My aim was to find the biaxial strain in the (100) plane for which the mean nearest-neighbour distance of HfTiMo2Si8 (Pm) comes to 2.4975 Å with an accuracy of 0.0020 Å. I did this with SevenNet-l3i5 in SevenNet. Only -1.6, -0.8, 0, +0.8 and +1.6 % could be used as settings in my runs.

For a starting point I chose +0.8 %. This gave 2.5192 Å.

Because stretching a crystal usually moves its atoms apart, and my value was too high, I tried -0.8 % next and obtained 2.5032 Å.

The straight line through the two most recent points meets the target at about -1.37 %, so I chose -1.6 % as the nearest possible setting. This gave 2.4982 Å.

Since this lies within the tolerance, I took it as the final result and stopped.